The task is to pick, from 14 crystals that contain scandium, the one whose effective electron mass is 0.64 mₑ within 0.02 mₑ. We work through the candidates one by one, using r2SCAN in VASP.

The following table collects the band gap of each candidate from earlier calculations.

```
candidate            band gap (eV)
YSc2In2N5 (R-3m)               1.1
YScIn2N4 (Cm)                  1.6
ScIn2N3 (P-3m1)                1.6
Sc4AlIn2N7 (I4mm)              0.5
ScInAg2S4 (I-4)                1.9
Y2Sc3Al2InN8 (Pmm2)            1.1
Sc5InN6 (P4/mmm)               0.5
Sc5AlInN7 (Cm)                 1.2
ScAsO4 (Cmmm)                  1.4
Sc2AlIn2N5 (R-3m)              1.8
ScTaN2O (Cmmm)                 1.8
Sc4CuAg3O8 (R-3m)              2.3
ScInO3 (R32)                   3.5
ScH3C3O6 (R3m)                 4.0
```

Among crystals that contain scandium, earlier results show that the effective electron mass is mostly larger when the band gap is larger. This guides our choice of candidate.

1. We start with ScAsO4. The calculation gives 0.36 mₑ.
2. Since the value falls short, we look for a larger band gap. ScInAg2S4 has 1.9 eV, and its result is 0.39 mₑ.
3. The result is below the target. Following the rule of thumb, we move to a larger band gap and choose Sc4CuAg3O8 (2.3 eV), which gives 0.63 mₑ.

After three runs, we have our answer: Sc4CuAg3O8, with 0.63 mₑ, meets the target of 0.64 mₑ.